We look for the thickness of a hydrogen-capped film with (100) faces at which GeSn (Pmma) has an electron affinity of 4.014 eV. A difference of 0.030 eV is allowed. The runs use LDA in VASP 6.6.1. The structures used here come from an earlier relaxation with PBEsol. The available settings are 4.3, 6.5, 8.6 and 10.8 Å. Runs at any other setting are not possible.

We start at 6.5 Å. The result is 3.886 eV. This is too low. One run does not show which way to go, so we try 8.6 Å. It gives 4.005 eV. It is within the tolerance. So two runs were enough to reach the target.